This search looks among 8 crystals that contain silicon for one with a Fermi velocity of 3.4 ×10⁵ m/s, within 0.1 ×10⁵ m/s. Candidates are calculated one by one with PBE+D3(BJ) in the unnamed code. Earlier calculations give the mean nearest-neighbour distance of each candidate. The table lists these values.

\begin{tabular}{lrr}
\hline
candidate & structure & mean nearest-neighbour distance (Å) \\
\hline
SiPbAs2 & R3m & 2.455 \\
ZnSiSb2 & R3m & 2.579 \\
SiTe2 & CdI2 type & 2.711 \\
CdSiN2 & P-6m2 & 1.947 \\
SiSnSb2 & R3m & 2.658 \\
MgSiN2 & P-6m2 & 1.859 \\
ScInSiS & P3m1 & 2.560 \\
ZnSiCS & R3m & 1.953 \\
\hline
\end{tabular}

Earlier results for crystals that contain silicon show a trend. Those with a larger mean nearest-neighbour distance mostly have a higher Fermi velocity. We use this to guide the choice.

We start with MgSiN2, which gives 1.7 ×10⁵ m/s. Too low. A crystal with a larger mean nearest-neighbour distance is next. SiPbAs2 has 2.455 Å and gives 3.7 ×10⁵ m/s. This is too high, so the next candidate has a smaller mean nearest-neighbour distance: ZnSiCS, with 1.953 Å. It gives 3.4 ×10⁵ m/s. The result is close enough to the target of 3.4 ×10⁵ m/s. This crystal is the answer, found after three runs.